Task: among 13 crystals of space group Pc, find one with a volume per atom of 14.372 Å³, within 0.500 Å³. The volume per atom is calculated one candidate at a time with PBE in VASP 6.6.1. Each candidate comes with a known mean atomic mass, as follows:

\begin{tabular}{lr}
\hline
candidate & mean atomic mass (u) \\
\hline
Sc3InO6 & 34.57 \\
Ta2PIN2 & 91.30 \\
HfCd2SiN4 & 60.93 \\
HfSiO4 & 45.10 \\
Al3Ga3Sb4As2 & 77.25 \\
AlGaAsN & 46.41 \\
Cd2SiSnN4 & 53.46 \\
Nb2AsP & 72.93 \\
Ti3PdSi4 & 45.30 \\
WMoO4 & 57.30 \\
HfVO4 & 48.90 \\
Ru2SnSeS2 & 77.32 \\
ZrWSe4 & 98.49 \\
\hline
\end{tabular}

Earlier results for crystals of space group Pc show that a higher mean atomic mass mostly goes with a larger volume per atom. This guides the choice.

1. Ru2SnSeS2 comes first, with a volume per atom of 18.156 Å³.
2. To bring the value down, the next candidate has a lower mean atomic mass: HfCd2SiN4 (60.93 u). It returns 14.000 Å³.

Done in two runs: this crystal is the one that was looked for.